Search for the biaxial strain in the (111) plane that gives BaTaO3 (cubic perovskite) a target in-plane stress

Target: an in-plane stress of -6.5 GPa for BaTaO3 (cubic perovskite), within 0.6 GPa, reached by adjusting the biaxial strain in the (111) plane. Each run is a PBEsol calculation in Quantum ESPRESSO. The available settings are limited to -2, -1, +1 and +2 %.

The search begins at +2 %, which gives 5.9 GPa. The value so far is too high. Since more stretching needs more tensile stress, +1 % was run next. It gave 3.0 GPa.

A straight line through the last two runs reaches the target at about -2.3 %. The nearest available setting, -2 %, gives -6.3 GPa. This is close enough to the target. The search was completed in three runs.

The runs are collected in the following table, in the order in which they were carried out.

```
strain (%)  in-plane stress (GPa)
2                             5.9
1                             3.0
-2                           -6.3
```